# LaYGa4Pt4 (P4mm): density against pressure

Search for the pressure that brings the density of LaYGa4Pt4 (P4mm) to 12.22 g/cm³, within 0.06 g/cm³, using PBEsol calculations in the unnamed code. We are restricted to 0, 4, 8, 12 and 16 GPa. Any other setting cannot be run.

First run at 16 GPa: 12.69 g/cm³. 8 GPa next, because the value is too high and pressure raises the density. Result: 12.18 g/cm³. That meets the target of 12.22 g/cm³ within tolerance. No further runs needed.